### Searching crystals that contain nitrogen for a set elastic constant C33

Of 13 crystals that contain nitrogen, we looked for one with an elastic constant C33 of 259.03 GPa to within 20.00 GPa, calculating the elastic constant C33 with PET-MAD-S 1.6 in UPET 0.3.1 for one candidate at a time. From earlier calculations, the candidates had the following values of volume per atom:

```
candidate   structure  volume per atom (Å³)
TaNbN2         P4/mmm                 10.70
Y2ScInN4         R-3m                 13.26
Sn3N4          P6_3/m                 16.75
ScZrN2           R-3m                 11.71
MoN         NiAs type                 10.03
Al4In2As5N       P3m1                 22.37
Y2Sc5N7          R-3m                 12.22
YAl2InN4         P3m1                 13.53
Ta2VN3            R32                 10.17
Au4IN           I-4m2                 19.97
ZrHf5N6         P-62m                 11.60
HfNbN2          P-6m2                 11.05
Zr2HfN3        I4/mmm                 11.99
```

Among crystals that contain nitrogen, earlier results had shown that the elastic constant C33 was mostly lower where the volume per atom was larger. We used this to pick candidates. The first candidate was Ta2VN3, with an elastic constant C33 of 764.96 GPa. The result was above the target, so Au4IN came next, at a larger volume per atom of 19.97 Å³. It gave 138.27 GPa. The linear estimate pointed to a volume per atom of about 18.08 Å³. Among the remaining candidates, Sn3N4 was nearest with 16.75 Å³, and it gave 257.89 GPa. That matched the target of 259.03 GPa, so the search stopped after three runs.